The search concerns 8 crystals of space group Cmcm. The aim is to find one with a band gap of 3.339 eV ± 0.100 eV, calculating the candidates one at a time with PBE in CP2K 2026.2. Relaxation of the structures was done separately, with PBEsol, before the present calculations.

The mean atomic mass of each candidate is already known and is listed below.

```
candidate  mean atomic mass (u)
YCrGe2                       72
BaSi                         83
SrNbO3                       46
LaY2NbO7                     47
NbCuO3                       41
TaCuO3                       58
Al2SnO5                      32
Li2SeO4                      22
```

Previous results for crystals of space group Cmcm relate the two properties. Those with a higher mean atomic mass mostly have a smaller band gap, and this directs the choice.

The search starts with NbCuO3, which gives 0.172 eV. The result falls short of the target. The next candidate should have a lower mean atomic mass, and Li2SeO4, at 22 u, is chosen. It yields 3.541 eV. A value above the target calls for a higher mean atomic mass. The choice is Al2SnO5, whose mean atomic mass is 32 u, and its result is 3.305 eV. The result matches the target of 3.339 eV within the tolerance. This crystal is the one looked for.